# Target Debye temperature within a set of crystals that contain bromine

Which of 10 crystals that contain bromine has a Debye temperature of 261.0 K, within 5.0 K? We calculate the Debye temperature for one candidate at a time, with PBEsol in VASP.

Known mean atomic masses of the candidates:

```
candidate      structure  mean atomic mass (u)
Rb2PdBr4          P4/mmm                    85
K2IBrO6               Cm                    38
K4BrCl3            Pm-3m                    43
Rb2IBrO6             R3m                    47
LiBr         zinc blende                    43
K2BrClO6             R3m                    29
CsRb3I2Br2          I4mm                   100
Cs2AgBiI5Br         I4mm                   130
Ag4BrCl3           Pm-3m                    77
Zn6P3I2Br           P31m                    68
```

In earlier results for crystals that contain bromine, the Debye temperature is mostly lower where the mean atomic mass is higher. This is used to pick candidates. Starting with Ag4BrCl3, we obtain a Debye temperature of 145.7 K. Too low. We move to a lower mean atomic mass and take K2BrClO6 (29 u), which gives 263.1 K. This is the crystal that was looked for, and the search ends.